Finding the biaxial strain in the (001) plane that gives HfNiSi (half-Heusler) the right mean nearest-neighbour distance

The aim here is to find the biaxial strain in the (001) plane at which the mean nearest-neighbour distance of HfNiSi (half-Heusler) reaches 2.501 Å, within 0.001 Å. Calculations with PW91 in SIESTA provide the answer. Because runs can only be performed at -2.25, -1.5, -0.75 and 0 %, the question comes down to choosing among these settings.

The first run, at 0 %, gives 2.509 Å. So far the result is too high. Physics offers a guide here: stretching a crystal usually moves its atoms apart. Following that hint, the next run uses −0.75 % and yields 2.501 Å. With that, the target of 2.501 Å is met within the tolerance, and two runs turned out to be enough.